Picking a crystal with a given volume per atom from crystals that contain tellurium

Using Stillinger-Weber in LAMMPS, we calculate the volume per atom of 12 crystals that contain tellurium one by one until one comes within 0.4 Å³ of 24.9 Å³.

For each candidate the mean atomic mass is already available:

\begin{tabular}{lr}
\hline
candidate & mean atomic mass (u) \\
\hline
Hg6TeSe3S2 (C2) & 136 \\
Hg4Te2SeS (P-42m) & 146 \\
Zn4TeSeS2 (Pm) & 67 \\
CdTe (P6\_422) & 120 \\
Zn5Te3S2 (R3m) & 77 \\
Cd6TeSe4S (P3m1) & 96 \\
ZnHg4Te5 (R3m) & 151 \\
ZnCdTe2 (I-42d) & 108 \\
Cd4HgTe5 (P3m1) & 129 \\
Zn3CdHg2Te3Se3 (P31m) & 111 \\
Zn3Cd2Te2Se3 (R3m) & 91 \\
Zn6TeS5 (P31m) & 57 \\
\hline
\end{tabular}

Earlier results for crystals that contain tellurium show that those with a higher mean atomic mass mostly have a larger volume per atom. We use that to pick the next candidate. Our first calculation is for Zn6TeS5. The result is 21.3 Å³. The result is below the target, so we move to a higher mean atomic mass and try Zn3Cd2Te2Se3, at 91 u. It gives 26.8 Å³. A linear estimate based on the last two results lands at a mean atomic mass of about 79 u. The nearest remaining candidate, Zn5Te3S2 (77 u), gives 25.0 Å³. So this crystal matches within the tolerance, and the search stops here.